## Search for the biaxial strain in the (0001) plane that gives Al5Co2 (P6_3/mmc) the wanted mean nearest-neighbour distance

Using LAMMPS 22 Jul 2025 with EAM, a series of runs for Al5Co2 (P6_3/mmc) was made to locate the biaxial strain in the (0001) plane that gives a mean nearest-neighbour distance of 2.3648 Å to within 0.0020 Å. Runs are restricted to -3, -1.5, 0, +1.5 and +3 %.

At 0 %, the initial value is 2.3808 Å. Given that stretching a crystal usually moves its atoms apart, and that the value so far is too high, the next setting is -1.5 %. It gives 2.3705 Å. A linear estimate from the last two points puts the target near -2.3 %, so the next run is at -3 %, the closest available setting. It yields 2.3660 Å. The result meets the target of 2.3648 Å within the tolerance, which ends the search.

In the table that follows, each run mentioned above appears in the order in which it was performed.

```
strain (%)  mean nearest-neighbour distance (Å)
0                                        2.3808
-1.5                                     2.3705
-3                                       2.3660
```